Calculations with PBEsol in the unnamed code show at which biaxial strain in the (001) plane the electron mean free path at 300 K of TiAl3 (I4/mmm) comes to 16.47 nm, within 0.20 nm. The available settings are -0.75, 0, +0.75 and +1.5 %. No others can be used.

The first run, at 0 %, gives 15.43 nm. This lies below the target. To learn which way to go, a second run follows at +0.75 %. It yields 14.32 nm. The last two runs define a straight line. It meets the target near −0.70 %. The nearest setting we can use is −0.75 %, which gives 16.55 nm. This meets the target of 16.47 nm within the tolerance. The search ends after three runs.